# A target density of states near the Fermi level among crystals that contain molybdenum

The aim is to find, among 13 crystals that contain molybdenum, one with a density of states near the Fermi level of 0.040 states/eV per atom, within a tolerance of 0.010 states/eV per atom. The calculations use HISS in the unnamed code and are done one candidate at a time.

The mean atomic mass of each candidate is already known and is listed below.

| candidate | structure | mean atomic mass (u) |
|---|---|---|
| Mo3Sn | Pm-3n | 101.6 |
| Nb2Fe3Mo | R-3m | 74.9 |
| TiMo2N | P4/nmm | 63.4 |
| MoSi2 | I4/mmm | 50.7 |
| Ti2RuMoN2 | Imm2 | 53.5 |
| TaMoSi | Fmmm | 101.7 |
| MoN | P6_3/mmc | 55.0 |
| MoB | I4_1/amd | 53.4 |
| NbMoSi | P-62m | 72.3 |
| Mo3Si | Pm-3n | 79.0 |
| Pt3Mo | I4/mmm | 170.3 |
| TaMoSi | P-62m | 101.7 |
| MoC | P6_3/mmc | 54.0 |

We rely on a trend seen in earlier results for crystals that contain molybdenum. Those with a higher mean atomic mass mostly have a higher density of states near the Fermi level.

1. First we calculate TiMo2N, which gives 0.363 states/eV per atom.
2. Since the result exceeds the target, the next choice is MoSi2, whose mean atomic mass of 50.7 u is lower. It yields 0.044 states/eV per atom.

This crystal is the one the search was for. It took two runs to find it.